The pressure required for TaS2 (P6_3/mmc) to have a lattice parameter a of 3.304 Å, within a tolerance of 0.003 Å, is found through a series of optB88-vdW calculations in CP2K. Runs can be carried out at 0, 1.5, 3 and 6 GPa, and at no other setting.

At 0 GPa, the initial run gives 3.330 Å.

The value obtained so far is too high. Since pressure usually shortens the lattice parameters, the next run uses 3 GPa, which gives 3.302 Å.

This satisfies the tolerance, which concludes the search.

An interpolation between the runs gives about 2.79 GPa for a value of precisely 3.304 Å.